Calculations with PET-MAD-S 1.6 in UPET were used to determine the shear strain between [001] and [010] at which Hf2Nb3CN4 (Cm) attains a mean nearest-neighbour distance of 2.187 Å, within 0.001 Å. Within this study, runs can be made at 0, +1.5, +3 and +4.5 % and at no other setting.

We started at 0 %, which gives 2.192 Å.

+1.5 % was tried next, because the first run, made at the end of the range of settings, gave a value that was too high and left candidates on one side only. It gave 2.187 Å.

This lies within the tolerance, and the search for 2.187 Å ended after two runs.